For SrCaHf2O6 (P4/mmm), the pressure is to be found at which the volume per atom equals 13.13 Å³ to within 0.03 Å³. The question is answered by calculations with LDA, using VASP. No settings other than 0, 2, 4, 6 and 8 GPa were considered in the calculations.

The first run, at 0 GPa, gives 13.26 Å³.

The next run used 2 GPa, which gave 13.13 Å³. This setting was chosen on the side indicated by physics, since pressure lowers the volume per atom and the preceding value was too high.

The deviation from the target is within the tolerance. The search was therefore closed.